A target effective hole mass sought across crystals that contain barium

This entry documents a search among 9 crystals that contain barium for an effective hole mass of 2.9 mₑ (tolerance 0.1 mₑ), evaluating candidates individually with r2SCAN+rVV10 in the unnamed plane-wave code. Each candidate's minimum direct gap has already been calculated. The values are given in the table below.

```
candidate,minimum direct gap (eV)
BaSnS2 (P2_1/c),2.149
BaCaTi2O6 (P4mm),2.717
Ba2GeSnF8 (P4mm),3.933
BaTiO3 (cubic perovskite),2.286
BaCaZr2O6 (Cmmm),3.872
BaSrCa2Sb2O (I4mm),0.938
Ba2CaTi3O9 (P-3m1),2.405
Ba3Lu2O6 (I4/mmm),2.846
Ba4Zr5SnO15 (Cmmm),3.501
```

Among crystals that contain barium, a larger minimum direct gap has mostly gone with a larger effective hole mass in earlier results, and the search uses this as a guide.

BaSrCa2Sb2O is taken first. Its effective hole mass comes out as 0.3 mₑ. Too low, so the search moves to a larger minimum direct gap. BaCaZr2O6, with 3.872 eV, gives 1.2 mₑ. This result is too low. A crystal with a larger minimum direct gap is therefore next. This is Ba2GeSnF8, with a minimum direct gap of 3.933 eV. It gives 2.9 mₑ. This value lies within the tolerance, which identifies the crystal sought. The search stops after three runs.